The maximum zone-centre phonon frequency without LO shift of 11 crystals of space group Pm is calculated one candidate after another with PET-OMat-S in UPET 0.3.1, until one is within 10.0 cm⁻¹ of 735.4 cm⁻¹. Values of the mean nearest-neighbour distance from earlier calculations are available for the candidates and are summarised below.

```
candidate    mean nearest-neighbour distance (Å)
Al2Ga2PN3                                  1.980
AlAuIr3B7                                  2.000
NbMn2MoO8                                  1.935
Pt2Ir2Si3Ge                                2.429
ZrTi2NbSi4                                 2.520
Si5Ge4Pb3C4                                2.152
Si8Ge5C3                                   2.129
Pd3Pt2IrSi3                                2.426
La2ScFeO6                                  2.061
HfNiPd2Si4                                 2.458
Ti3CrCN3                                   2.075
```

For crystals of space group Pm, earlier results indicate that the maximum zone-centre phonon frequency without LO shift is mostly lower when the mean nearest-neighbour distance is larger. This rule guided the next choice.

The first calculation is for HfNiPd2Si4 and gives 367.3 cm⁻¹.

The result is too low, so a crystal with a smaller mean nearest-neighbour distance is chosen next: AlAuIr3B7, with 2.000 Å. It gives 724.8 cm⁻¹.

A straight line through the last two results puts the target at a mean nearest-neighbour distance of about 1.986 Å. Of the candidates left, Al2Ga2PN3 comes nearest, with 1.980 Å, and it gives 718.4 cm⁻¹.

The rule of thumb fails for Al2Ga2PN3, whose result is further from the target. So the mean nearest-neighbour distance is not the only relevant quantity. Because the result is too low, NbMn2MoO8 is calculated next, as its mean nearest-neighbour distance of 1.935 Å is smaller. It gives 737.7 cm⁻¹.

The search ends here, as this crystal fits the target. In total, four runs were made.